**Search over pressure for a set volume per atom of Ge6Te3Se2S (C2/m)**

The question is which pressure brings the volume per atom of Ge6Te3Se2S (C2/m) to 22.28 Å³, within 0.10 Å³. Calculations with vdW-DF-cx in SIESTA answer it. The set of possible settings is limited to 0, 1.5, 3 and 6 GPa.

The first run, at 0 GPa, gives 24.38 Å³. The value so far is too high. It is known that pressure lowers the volume per atom. This points to 3 GPa. The run there gave 23.26 Å³. The linear estimate from the last two runs is about 5.6 GPa. The closest setting on offer is 6 GPa. The result is 22.33 Å³. This is close enough to 22.28 Å³. The search is complete.